Task: among 10 point defects in crystals that contain oxygen, identify one whose change in volume per atom is 3.080 % to within 0.200 %. The change in volume per atom is obtained with PBEsol calculations in VASP 6.6.1, one crystal at a time.

We begin with the distance to the site's neighbours of each candidate, known from earlier calculations.

| candidate | crystal structure | defect | mean distance to neighbours (Å) |
|---|---|---|---|
| ZnO | wurtzite | P-doped, cell of 36 atoms | 2.2387 |
| HfTi3O8 | Cm | 16.7% Sb | 1.9960 |
| Mg2Ti3O8 | P6_3mc | Bi-doped, cell of 26 atoms | 2.1615 |
| ZrHf3O8 | Pmm2 | Ti-doped, cell of 24 atoms | 1.8817 |
| Ta2O5 | Cmmm | W-doped, cell of 28 atoms | 1.9459 |
| MgZn2O3 | I-4m2 | Y-doped, cell of 30 atoms | 2.1340 |
| HfGeO4 | Cmmm | 12.5% F, −0.8% biaxial strain in the (010) plane | 2.1292 |
| RuO2 | P4_2/mnm | Cl-doped, cell of 24 atoms | 2.2007 |
| TiSiO4 | P321 | Ga-doped, cell of 36 atoms | 1.8125 |
| GeNi2O4 | spinel | B-doped, cell of 28 atoms | 1.5357 |

Among point defects in crystals that contain oxygen, a larger distance to the site's neighbours has mostly gone with a larger change in volume per atom in earlier results, and we use this to choose.

We begin with Ti-doped ZrHf3O8, which gives -0.441 %. Too low. We therefore take HfGeO4 with 12.5% F, whose distance to the site's neighbours is larger (2.1292 Å), and obtain -0.269 %. Too low, so P-doped ZnO is tried next, with its larger distance to the site's neighbours of 2.2387 Å. Result: 3.110 %. That is close enough to the target, so this crystal is the answer.